The effective hole mass of InP (zinc blende) should come to 0.155 mₑ, within 0.003 mₑ. I search over the share of In replaced by Ga, with PBEsol in VASP 6.6.1. I can only run the calculation at 0, 25, 50, 75 and 100 %.

First run, at 100 %: 0.206 mₑ. I started at one end of the available settings and the value was too high. Every remaining setting lies on one side. With 50 % the value is 0.160 mₑ. The last step went the right way, only not far enough. At 0 % the result is 0.112 mₑ. The target lies between the results at 0 % and 50 %, so I try 25 %. It gives 0.147 mₑ. There is no setting to report. The target sits between the results for the adjacent settings 25 % and 50 %, and neither is close enough. Of the two, 50 % is closer (0.160 mₑ). On a straight line between them, 0.155 mₑ corresponds to about 40 %.